The band gap of SiGeN2O (Cc) and the strain along [100] under uniaxial stress needed to hit the target

To see where the band gap of SiGeN2O (Cc) comes to 4.98 eV within 0.02 eV, I varied the strain along [100] under uniaxial stress and calculated each case with HSE06@PBE in GPAW 26.7.0. The atomic positions and cells were taken from a prior PBE relaxation. Any run I do has to be at one of -2, -1, 0, +1 and +2 %, as no other settings are possible.

The first calculation was at 0 %. It came out at 5.20 eV. The value was above the target. Since a single run doesn't show the direction, I made a second one at -2 %, which gave 5.35 eV. From a linear estimate based on the last two results, the target should lie near +2.9 %. I ran the closest available setting, +2 %, and got 4.99 eV. Close enough to the target, so I stopped here.